This section searches 10 films with (110) faces for one with an electron affinity of 4.4 eV, within 0.1 eV, calculating one candidate at a time with r2SCAN in the unnamed code. For each candidate, earlier calculations provide the band gap:

```
candidate      crystal structure                    film  band gap (eV)
ZnCdO2(110)               P4/mmm                   4.5 Å           0.43
Si2N2O(110)               Cmc2_1                  14.1 Å           4.33
In2AsP(110)                    –  8 Å, As at the surface           1.47
LiGe2N3(110)              Cmc2_1                  14.3 Å           2.98
TaAgS3(110)                 Cmcm                   6.5 Å           0.59
Ca2Ge3O8(110)               C2/m                  10.3 Å           3.73
MgZnTe2(110)               I-42d                   6.7 Å           2.35
HC2N3(110)                Cmc2_1                   7.7 Å           3.38
MoO2(110)               fluorite                   8.7 Å           0.80
Cd2SeS(110)                I-42d                   8.4 Å           1.94
```

Since earlier results for films with (110) faces show a smaller electron affinity mostly where the band gap is larger, the candidates are chosen with this in mind. The first candidate is HC2N3(110), with an electron affinity of 3.4 eV. The next candidate, In2AsP(110), has a smaller band gap (1.47 eV), as the last result was too low. It gives 3.8 eV. This is too low, so a crystal with a smaller band gap comes next: ZnCdO2(110), whose band gap is 0.43 eV. It gives 4.3 eV. This is the crystal that was looked for, and the search ends here.